Sought: a crystal among 10 crystals of space group Pn-3m whose band gap is 2.625 eV, within 0.100 eV. The band gap is obtained with LDA in SIESTA, for one candidate at a time.

Known values of the mean atomic mass for the candidates are given in the following table.

| candidate | mean atomic mass (u) |
|---|---|
| Zn3P2 | 52 |
| In2O | 82 |
| Li2O | 10 |
| Cu2O | 48 |
| Na3LiO2 | 18 |
| Mg3Sb2 | 63 |
| Mg3ZnSi2 | 32 |
| NaLi3S2 | 18 |
| Ag2S | 83 |
| Na2O | 21 |

For crystals of space group Pn-3m, earlier results indicate that the band gap mostly falls as the mean atomic mass rises. Candidates were therefore chosen on this basis. First, Zn3P2 is calculated, giving a band gap of 0.000 eV. With the result too low, Li2O is taken next, as its mean atomic mass of 10 u is lower. It gives 2.721 eV. The target 2.625 eV is thereby met, so this crystal was taken as the one looked for.